Among 12 crystals of space group I-42m, the one with a formation energy of -2.26 eV/atom is to be found, to within 0.10 eV/atom. The candidates are calculated one at a time in MACE with MACE-MPA-0. For each candidate, the volume per atom has been calculated before. The values are as follows.

```
candidate   volume per atom (Å³)
ZrTi3O8                    10.81
SrLaNb2O6                  13.39
CdCu2SnS4                  21.77
Li3SbS4                    22.18
CdCu2SnTe4                 31.24
ZrZnCu2Se4                 23.91
NaLaSn2O6                  13.27
KLaSn2O6                   13.64
CdCu2SnSe4                 25.37
LaYAl2O6                   10.79
Cu2GeO4                    12.51
Mn2InAgTe4                 33.73
```

The choice of candidates can be guided by earlier results for crystals of space group I-42m. In those, the formation energy was mostly higher when the volume per atom was larger. The first candidate is ZrZnCu2Se4, for which a formation energy of -0.60 eV/atom is obtained. This result is too high, so a crystal with a smaller volume per atom is chosen next: NaLaSn2O6, whose volume per atom is 13.27 Å³. It gives -2.25 eV/atom. With this crystal the target is reached, so no further candidates need to be calculated.